## Selecting from crystals that contain gallium by maximum zone-centre phonon frequency without LO shift

This record asks which of 9 crystals that contain gallium has a maximum zone-centre phonon frequency without LO shift of 420.59 cm⁻¹, to within 10.00 cm⁻¹. The maximum zone-centre phonon frequency without LO shift is calculated for one candidate at a time with rVV10 in the unnamed code.

Previous calculations supply the mean nearest-neighbour distance of each candidate, shown in the table that follows.

\begin{tabular}{lr}
\hline
candidate & mean nearest-neighbour distance (Å) \\
\hline
GaAsP2Te6 (R3) & 2.598 \\
Ga2CCl2 (P-3m1) & 2.356 \\
GaS (C2/m) & 2.378 \\
ScGaGe2Te5 (P3m1) & 2.864 \\
Ga2TeSe (P-6m2) & 2.552 \\
AlGaSbAs (P3m1) & 2.559 \\
GaAsP2S6 (R3) & 2.218 \\
Ga3GeBiTe7 (P3m1) & 2.920 \\
Ga2GeTe4 (R-3m) & 2.854 \\
\hline
\end{tabular}

Among crystals that contain gallium, a larger mean nearest-neighbour distance has mostly gone with a lower maximum zone-centre phonon frequency without LO shift in earlier results. The search used this as a guide.

First candidate: Ga2TeSe, 274.77 cm⁻¹. With the result too low, the next choice is Ga2CCl2, which has a smaller mean nearest-neighbour distance (2.356 Å). The calculation gives 460.85 cm⁻¹. Taking the last two results as points on a straight line places the target at a mean nearest-neighbour distance near 2.398 Å. With 2.378 Å, GaS is the nearest remaining candidate. It gives 350.17 cm⁻¹. The search ended without a match. On the results gathered and the rule that guided the search, the wanted crystal should have a mean nearest-neighbour distance between 2.356 Å and 2.378 Å, but none of the untried candidates falls in that range. The closest result was that of Ga2CCl2, at 460.85 cm⁻¹.